For SrO (rock salt), the pressure is sought at which the change in volume per atom equals −5.3 % within a tolerance of 0.3 %. The calculations are done with PBEsol in Quantum ESPRESSO. A run may be performed at each of the settings 3, 6, 9 and 12 GPa, but at no other setting.

The first run, at 9 GPa, gives −7.7 %.
The result lies below the target, and one run alone does not indicate the direction of change. A second run at 3 GPa gives −2.9 %.
A linear estimate from the last two results places the target at about 6.0 GPa. The closest setting available, 6 GPa, gives −5.5 %.
The result agrees with the target of −5.3 % within the tolerance, so the search is complete after three runs.